## Screening crystals of space group P3m1 for a particular Young's modulus

Here, 11 crystals of space group P3m1 are candidates for a Young's modulus of 39.8 GPa, with a tolerance of 9.0 GPa. Their Young's moduli are calculated singly with SevenNet-0, run in SevenNet, until one fits. The following table gives the volume per atom for every candidate, taken from earlier calculations.

```
candidate    volume per atom (Å³)
Zr3HfAlInN2                  17.0
Zn2TeS                       24.8
Mg4Zn3NiO8                   12.2
GaIn2Sb3                     34.4
TaWMoN3                      10.6
NbW2CN2                      10.8
ZrHfNbN3                     11.7
Zr3Ni2RuSi3                  17.4
RhIr2Mo                      14.8
TaWMoAs3                     16.8
TaWMoP3                      15.0
```

Previous results for crystals of space group P3m1 reveal that the volume per atom and the Young's modulus tend to move in opposite directions, those with a larger volume per atom mostly having a lower Young's modulus. This helps to narrow the search.

1. The first candidate is RhIr2Mo, whose Young's modulus comes out as 160.4 GPa.
2. The last result lies above the target, which points to a crystal with a larger volume per atom. Zn2TeS, at 24.8 Å³, produces 37.8 GPa.

This is the crystal the search was meant to find, and it took two runs to reach it.